Finding a suitable effective electron mass among crystals that contain oxygen

One by one, 11 crystals that contain oxygen are calculated with HLE17 in VASP, with the goal of finding an effective electron mass of 0.54 mₑ within 0.01 mₑ. The structures used here had previously been relaxed with r2SCAN. The band gap of every candidate is already known from earlier calculations and is collected below.

| candidate | band gap (eV) |
|---|---|
| Al4AgAu3O8 (Imm2) | 1.3 |
| Ba6GeO8 (Fm-3m) | 2.1 |
| AgBO2 (I-42d) | 2.6 |
| ScNbO4 (I4_1/a) | 3.4 |
| Sr2SiGeO6 (Fm-3m) | 1.5 |
| ScAlSb2O6 (R3m) | 4.0 |
| Sr6GeO8 (Fm-3m) | 3.0 |
| NaBO2 (I-42d) | 7.8 |
| Ca6GeO8 (Fm-3m) | 3.9 |
| Ba2TiPbO6 (Fm-3m) | 1.5 |
| Zn2AgBO4 (I-42m) | 1.8 |

For crystals that contain oxygen, earlier results indicate that the effective electron mass is mostly larger where the band gap is larger. This relation helps in choosing which candidate to try.

The search starts with Ba6GeO8, whose effective electron mass is found to be 0.51 mₑ.

This is too low, so a crystal with a larger band gap is chosen next: AgBO2, with a band gap of 2.6 eV. It gives 0.49 mₑ.

Against the guiding tendency, AgBO2 ends up further from the target, a reminder that the band gap is not all that counts. We carry on. Being below the target, this result leads us to Sr6GeO8, which has a larger band gap of 3.0 eV. The calculation returns 0.48 mₑ.

The result for Sr6GeO8 moved away from the target, against the rule of thumb, so the band gap is evidently not all that matters. The search continues. As the value is too low, the next candidate should have a larger band gap. For Ca6GeO8, with 3.9 eV, the calculation gives 0.54 mₑ.

The search thus ends with this crystal, which matches the target of 0.54 mₑ within the tolerance. In total it took four runs.